The goal is a crystal with a maximum zone-centre phonon frequency without LO shift of 289 cm⁻¹. A deviation of up to 10 cm⁻¹ is accepted. There are 13 crystals that contain iodine to choose from. We calculate them one by one with PBE in GPAW 26.7.0. Earlier calculations give the volume per atom of each candidate. The table lists these values.

| candidate | volume per atom (Å³) |
|---|---|
| BaPI (Cc) | 37.1 |
| Ca4SeCI2 (C2/m) | 28.0 |
| RbGeIBr2 (P4/mmm) | 37.1 |
| BaI2 (Pnma) | 44.4 |
| Cs2Ag2IBr5 (Fmm2) | 36.8 |
| Cs5ICl4 (P4/mmm) | 46.0 |
| Rb5ICl4 (P4/mmm) | 39.4 |
| LiCrAsI (P3m1) | 21.8 |
| Cu2IBr (Pmc2_1) | 26.1 |
| Na4IN (P-6m2) | 25.6 |
| Rb2SnI3Br3 (Fmm2) | 42.1 |
| CsRbI2 (R-3m) | 56.3 |
| CaPbPI (Pmm2) | 42.1 |

The choice follows a trend seen in earlier results for crystals that contain iodine. Those with a larger volume per atom mostly have a lower maximum zone-centre phonon frequency without LO shift.

We start with CsRbI2. The calculated maximum zone-centre phonon frequency without LO shift is 71 cm⁻¹.

This lies below the target. We therefore try BaPI, whose volume per atom is smaller, at 37.1 Å³. Its result is 197 cm⁻¹.

By a straight line through the last two results, the target needs a volume per atom of about 23.1 Å³. We pick LiCrAsI, whose volume per atom of 21.8 Å³ is closest. It gives 313 cm⁻¹.

The last two results define a straight line. It meets the target at a volume per atom of about 25.0 Å³. Na4IN, at 25.6 Å³, is nearest among those left. It yields 285 cm⁻¹.

This is the crystal that was looked for. The search took four runs.